## Finding the biaxial strain in the (0001) plane that gives MgCd3Cu2O6 (P3m1) a target density

Which biaxial strain in the (0001) plane brings the density of MgCd3Cu2O6 (P3m1) to 6.07 g/cm³, give or take 0.01 g/cm³? The answer comes from PBEsol calculations in VASP 6.6.1. Results are available for -0.8, 0, +0.8 and +1.6 %, and nowhere in between.

A first calculation at 0 % yields 6.02 g/cm³. The value so far is too low. Since stretching a crystal usually lowers its density, the next run uses −0.8 %, which gives 6.06 g/cm³. With the target of 6.07 g/cm³ met within the tolerance, the search ends.